**Finding the biaxial strain in the (010) plane that gives TaNbAsP (Imm2) its target Fermi velocity**

We want the biaxial strain in the (010) plane at which the Fermi velocity of TaNbAsP (Imm2) comes to 3.5 ×10⁵ m/s, give or take 0.1 ×10⁵ m/s. Calculations with optB86b-vdW in VASP should tell us. Keep in mind that the calculations can only be done at -3.6, -2.4, -1.2 and 0 %.

At 0 %, the first result is 3.2 ×10⁵ m/s. The starting run used an end-of-range setting, and the result undershot. Only one side is left to try, so -2.4 % comes next, with a result of 3.7 ×10⁵ m/s. A linear estimate from the last two points puts the target near -1.4 %, so we run the closest setting, -1.2 %, and get 3.5 ×10⁵ m/s. The search ends here after three runs: -1.2 % gives 3.5 ×10⁵ m/s, within tolerance of the target of 3.5 ×10⁵ m/s.